## Which of the gallium-doped crystals has the wanted substitution energy

Calculations with PBE in the unnamed code are used, one candidate at a time, to find which of 12 gallium-doped crystals reaches a substitution energy of 1.7 eV, allowing 0.3 eV.

Earlier calculations give the distance to the site's neighbours of each candidate, as listed in the table below.

```
candidate   crystal structure                      defect  mean distance to neighbours (Å)
MgZn2O3                Cmc2_1  Ga-doped, cell of 24 atoms                             1.92
CoSi2                fluorite  Ga-doped, cell of 24 atoms                             2.39
Ba2ZrTiO6                Amm2  Ga-doped, cell of 40 atoms                             1.95
Sc6In2CN                Fm-3m  Ga-doped, cell of 40 atoms                             3.15
Y2Ge2O7                 Fd-3m  Ga-doped, cell of 44 atoms                             2.01
SrTiO3       cubic perovskite  Ga-doped, cell of 40 atoms                             2.00
ZrHfGe2O8                 I-4  Ga-doped, cell of 24 atoms                             1.88
WSiGe                      Cm  Ga-doped, cell of 45 atoms                             2.70
Si4Ge5Sn                I-4m2  Ga-doped, cell of 30 atoms                             2.47
MoSi3C4                    Cm  Ga-doped, cell of 32 atoms                             2.04
Al3In2CuO8                 Cm  Ga-doped, cell of 28 atoms                             2.06
FeCoPd2                  Pmmm  Ga-doped, cell of 32 atoms                             2.72
```

Among gallium-doped crystals, a larger distance to the site's neighbours has generally gone together with a lower substitution energy in earlier results, which helps to decide which candidate to try.

The crystal Ga-doped FeCoPd2 comes first, and its substitution energy turns out to be -1.0 eV. The value is too low, which points to a smaller distance to the site's neighbours. The next choice, Ga-doped CoSi2 at 2.39 Å, yields 0.7 eV. By a linear estimate from the last two results, the target corresponds to a distance to the site's neighbours near 2.20 Å. The closest remaining candidate is Ga-doped Al3In2CuO8 (2.06 Å), which yields -0.7 eV. For Ga-doped Al3In2CuO8 the result departed from the target against expectation, showing that the distance to the site's neighbours is only part of the picture. The search carries on from here. Since the result lies below the target, the next candidate should have a smaller distance to the site's neighbours. The crystal Ga-doped ZrHfGe2O8, with 1.88 Å, gives 1.5 eV. This meets the target of 1.7 eV within the tolerance, so this crystal is the match, after four runs.